Which strain along [0001] under uniaxial stress gives Lu2In3Co (P6_3/mmc) a density of 9.72 g/cm³, to within 0.01 g/cm³? Calculations with MACE-MPA-0 in MACE are used to find out. Consider only -1.2, 0, +1.2 and +2.4 %, since runs at any other setting are not possible here.

Start with +1.2 %. The result is 9.61 g/cm³. The current result is too low. It is known that stretching a crystal usually lowers its density. The search therefore moves to 0 %, which gives 9.66 g/cm³. A straight line through the last two runs reaches the target at about -1.4 %. The nearest available setting is -1.2 %, which gives 9.72 g/cm³. With 9.72 g/cm³ at -1.2 %, the search is complete after three runs.